The question was at which share of N replaced by Cl the distance to the site's neighbours of Zr3HfN4 (Imm2) would be 2.5091 Å, with a tolerance of 0.0030 Å. It was answered by runs with PET-OMat-S in UPET 0.3.1. At no setting other than 0, 6.25, 12.5 and 25 % was a run possible.

Starting at 6.25 %, the calculation returned 2.5004 Å.

The result fell short of the target, but one run alone did not indicate the direction. A second run at 0 % gave 2.2944 Å.

That step had been in the wrong direction, and the search turned to 12.5 %, where the result was 2.5083 Å.

The target of 2.5091 Å was thereby met within the tolerance, and the search ended after three runs.